We search 15 crystals of space group P4/mmm that contain silicon for a Young's modulus of 75.42 GPa, within 8.00 GPa, running r2SCAN in VASP for one candidate at a time. Earlier calculations give the following values of mean nearest-neighbour distance for the candidates:

| candidate | mean nearest-neighbour distance (Å) |
|---|---|
| Ba6SiGeO2 | 2.905 |
| Ca6SiGeO2 | 2.550 |
| MnSi2 | 2.331 |
| TiNbSi2 | 2.558 |
| NiIrSi4 | 2.368 |
| ZrSiCN | 2.172 |
| NiSi | 2.452 |
| HfTaSi2 | 2.609 |
| TiTaSi2 | 2.552 |
| CoSiGe | 2.351 |
| CdCo2Si | 2.434 |
| Mg4SiGe | 2.744 |
| TaNbSi2 | 2.566 |
| ZrTaSi2 | 2.617 |
| Sr6SiGeO2 | 2.732 |

Earlier results for crystals of space group P4/mmm that contain silicon point to a trend. A larger mean nearest-neighbour distance mostly comes with a lower Young's modulus, so we pick candidates accordingly. The first candidate is ZrTaSi2, with a Young's modulus of 166.45 GPa. The last value is too high. A larger mean nearest-neighbour distance points to Mg4SiGe, at 2.744 Å, which gives 117.36 GPa. A linear estimate based on the last two results gives a mean nearest-neighbour distance of about 2.853 Å. The closest remaining candidate, Ba6SiGeO2 with 2.905 Å, gives 68.88 GPa. This crystal meets the target, and the search ends after three runs.